**A search of crystals that contain bismuth for a given longitudinal speed of sound**

Goal: a longitudinal speed of sound of 3.75 km/s, within 0.10 km/s, among 16 crystals that contain bismuth. Candidates are run singly with MACE-MPA-0 in MACE 0.3.16. Earlier calculations give the volume per atom for each candidate:

```
candidate      structure  volume per atom (Å³)
NaRu2BiO6             R3                 12.06
K2Ca2BiAs           P4mm                 36.46
GaIn2BiSb2          Imm2                 34.91
La2AlBiO6            R-3                 14.02
Al2GaBiO6             R3                 10.55
LaRuBi2O6             R3                 15.36
Sc2AlBiO6            R-3                 12.64
Sr2AlBiO6         P4/mmm                 13.48
MgZnBi4O12            Pm                 14.07
YScBi2O6              R3                 15.22
PbBiO2          P6_3/mmc                 20.28
YV2BiO8              I-4                 12.80
Rh2Bi       antifluorite                 19.83
ScRuBi2O6             R3                 13.52
AgAu3Bi4O8          Imm2                 18.56
MgZrBi2             R-3m                 27.51
```

Earlier results for crystals that contain bismuth mostly pair a larger volume per atom with a lower longitudinal speed of sound. The next candidate is chosen on that basis. Starting with MgZnBi4O12, the calculated longitudinal speed of sound is 4.41 km/s. The value is too high. AgAu3Bi4O8, whose volume per atom is larger at 18.56 Å³, gives 2.77 km/s. A straight line through the last two results puts the target at a volume per atom of about 15.88 Å³. Closest among those left is LaRuBi2O6 (15.36 Å³), which gives 3.73 km/s. That meets the target within the tolerance. This crystal is the one sought, and the search ends here.